# Screening crystals of space group F-43m by density of states near the Fermi level

The search covers 11 crystals of space group F-43m and seeks a density of states near the Fermi level of 0.532 states/eV per atom, within 0.030 states/eV per atom. Each step is one PBE calculation in Elk. The crystal structures were relaxed beforehand with PBEsol.

Already known for every candidate is its mean atomic mass:

```
candidate  mean atomic mass (u)
TiGaAgPd                   83.0
TaIrWMo                   163.2
Li2AlAg                    37.2
MnNiRhGe                   72.3
Li2AlRu                    35.5
Be4GaRe                    48.7
TiAgPtRu                  113.0
Li2GaPd                    47.5
TiAlRuW                    89.9
AlAgPtRu                  107.8
LuYMgOs                   119.6
```

For crystals of space group F-43m, a higher mean atomic mass has mostly gone with a higher density of states near the Fermi level in earlier results, and the choice follows this. The first candidate is Li2AlAg. Its density of states near the Fermi level comes out as 0.319 states/eV per atom. The result is below the target. A higher mean atomic mass is needed, so MnNiRhGe (72.3 u) comes next and gives 0.790 states/eV per atom. The last two results give a linear estimate of about 53.1 u for the mean atomic mass. Among the rest, Be4GaRe (48.7 u) is nearest. It gives 0.541 states/eV per atom. This crystal meets the target 0.532 states/eV per atom, and the search ends.